The target is a density of states near the Fermi level of 0.42 states/eV per atom for ZrNb3CN3 (Pm), within 0.01 states/eV per atom. To find the biaxial strain in the (001) plane that gives it, runs with r2SCAN in VASP were made. Geometries come from an earlier relaxation with PBEsol. At present, runs can be set up at -2.4, -1.2, 0, +1.2 and +2.4 % only.

The first run, at 0 %, gives 0.37 states/eV per atom. Since the value is too low and the direction is not yet known, a second run follows at +1.2 %, giving 0.39 states/eV per atom. The last two runs, joined by a straight line, point to about +3.0 %. Taking the nearest setting, +2.4 %, gives 0.42 states/eV per atom. This lies within the tolerance, and the search ends here.